## Searching over the pressure for a chosen density of Al2O3 (R-3c)

Using PBEsol in Quantum ESPRESSO, I searched for the pressure at which Al2O3 (R-3c) has a density of 3.961 g/cm³, within 0.006 g/cm³. As for the grid, it covers 0, 2, 4 and 6 GPa and nothing in between, since no other settings could be run.

I began at 4 GPa and got 4.004 g/cm³. The value so far is too high. Since pressure raises the density, the next setting to try is 0 GPa, which gave 3.941 g/cm³.

Based on a straight line through the previous two runs, about 1.3 GPa should do it. Running at 2 GPa, the nearest option, gives 3.973 g/cm³. The search ends without a match. Results for 0 GPa and 2 GPa bracket 3.961 g/cm³, yet both miss the tolerance. Of the two, 2 GPa is closer (3.973 g/cm³). A linear estimate puts the target at about 1.2 GPa.